# Adjusting pressure to reach a set density for TiTaGe2O6 (Fm-3m)

Runs with PBEsol in GPAW are used to locate the pressure at which the density of TiTaGe2O6 (Fm-3m) equals 6.752 g/cm³, within 0.020 g/cm³. Available settings for the runs: 0, 4, 8 and 16 GPa. No other values can be run.

First run at 0 GPa: 6.498 g/cm³. So far the value is too low. The next run uses 4 GPa, chosen because pressure raises the density. It gives 6.623 g/cm³. A straight line through the last two runs reaches the target at about 8.1 GPa. Nearest available setting 8 GPa: 6.742 g/cm³. That meets the target 6.752 g/cm³ within tolerance. Search stopped after three runs.